**Finding a crystal with a target mean nearest-neighbour distance among crystals that contain carbon**

Among 15 crystals that contain carbon, I looked for one with a mean nearest-neighbour distance of 2.2846 Å (within 0.0200 Å), calculating candidates one by one with PBE+D3(BJ) in CP2K 2026.2.

The mean atomic mass of each candidate is already known and is listed below.

| candidate | structure | mean atomic mass (u) |
|---|---|---|
| CaCO3 | R-3c | 20.0 |
| Si4SnC5 | P3m1 | 29.1 |
| GeSn4C3 | P-4m2 | 72.9 |
| SiC | wurtzite | 20.0 |
| LaC2 | I4/mmm | 54.3 |
| SiC | P3m1 | 20.0 |
| SnC | P6_3/mmc | 65.4 |
| GeSn14C | F-43m | 109.2 |
| GeSn4C3 | P-43m | 72.9 |
| SnC | zinc blende | 65.4 |
| Ga13C2 | R-3m | 62.0 |
| SiC | P6_3/mmc | 20.0 |
| Si2GeC | Pmn2_1 | 35.2 |
| SnC | wurtzite | 65.4 |
| Si2GeC | P-4m2 | 35.2 |

Earlier results for crystals that contain carbon show that those with a higher mean atomic mass mostly also have a larger mean nearest-neighbour distance, and this is used to guide the choice of candidates.

1. Starting with Si2GeC (P-4m2), the result is 2.0609 Å.
2. That is too low, so the next candidate should have a higher mean atomic mass: LaC2, at 54.3 u. It gave 1.7365 Å.
3. The rule of thumb failed for LaC2, whose result lies further from the target. Clearly the mean atomic mass is not the only influence. Since the result is below the target, I chose a crystal with a higher mean atomic mass, namely GeSn14C (109.2 u), which gave 2.6333 Å.
4. That is too high, so the next candidate should have a lower mean atomic mass: GeSn4C3 (P-43m), at 72.9 u. It gave 2.2996 Å.

With this result, the crystal sought has been found, after four runs.